# Tuning the minimum direct gap of NbInO4 (Cmmm) by biaxial strain in the (010) plane

This entry determines, by PBEsol calculations in VASP, the biaxial strain in the (010) plane at which NbInO4 (Cmmm) attains a minimum direct gap of 1.87 eV within 0.01 eV. Only the settings 0, +1.2, +2.4 and +3.6 % are open to calculation.

The run at +1.2 % comes first and gives 1.95 eV. This lies too high, but from one point I cannot tell which way the setting should move. A second run at +3.6 % gives 1.79 eV. From the last two runs, a straight line points to about +2.4 %. At +2.4 %, the nearest available setting, the result is 1.87 eV. This result lies close enough to 1.87 eV, and the search ends after three runs.